Sought: a crystal, out of 9 crystals of space group Cmmm that contain molybdenum, whose density is within 0.100 g/cm³ of 13.035 g/cm³. Method: PBEsol. Program: VASP 6.6.1. One candidate per run.

Candidates and their known mean atomic mass:

```
candidate,mean atomic mass (u)
CoMo7,91.32
WMo2O9,43.31
RuWMoB2,80.50
VMo3,84.70
FeMo,75.90
NbMo3,95.19
TaMo3,117.20
TaMo,138.45
NbMo,94.43
```

The selection uses a trend seen in earlier results for crystals of space group Cmmm that contain molybdenum: a higher mean atomic mass mostly comes with a higher density.

VMo3 is taken first. Result: 9.531 g/cm³. The value is below the target. The next candidate, TaMo, has a higher mean atomic mass (138.45 u) and gives 14.048 g/cm³. By a linear estimate, the target corresponds to a mean atomic mass of roughly 126.40 u. Of those left, TaMo3, at 117.20 u, is the closest and yields 12.273 g/cm³. Search ended without a match. From the results obtained and the search rule, the wanted crystal should have a mean atomic mass between 117.20 u and 138.45 u. No untried candidate falls in this interval. Closest result: TaMo3, with 12.273 g/cm³.